I looked for a Fermi velocity of 7.1 ×10⁵ m/s, within 0.2 ×10⁵ m/s, among 14 crystals that contain nickel. Each candidate was calculated in turn, using LDA in the unnamed plane-wave code.

Below is what earlier calculations give for the volume per atom of each candidate.

| candidate | structure | volume per atom (Å³) |
|---|---|---|
| NiO | P6_3/mmc | 9.60 |
| Al2NiW | Heusler | 13.15 |
| MnNi3 | Cu3Au type | 10.32 |
| MnNi | P4/mmm | 11.32 |
| MnNi | CsCl type | 11.31 |
| NiPdSi | half-Heusler | 13.71 |
| ZnNiTe2 | R3m | 23.98 |
| AlNi2Mo | Heusler | 12.14 |
| FeCoNiPt | Pmmm | 11.55 |
| MnCoNiPt | Pmmm | 11.48 |
| FeNi | P4/mmm | 10.32 |
| NiCu | P4/mmm | 10.39 |
| GaNiAs | half-Heusler | 14.71 |
| MnAlNiRh | Pmmm | 12.22 |

The choice follows a trend seen for crystals that contain nickel: where the volume per atom is larger, the Fermi velocity is mostly higher too.

First up was MnNi (P4/mmm). The result was 3.2 ×10⁵ m/s. That falls short. A crystal with a larger volume per atom should help, so I ran GaNiAs, whose volume per atom is 14.71 Å³. It gave 7.1 ×10⁵ m/s. This one fits, so I stopped here.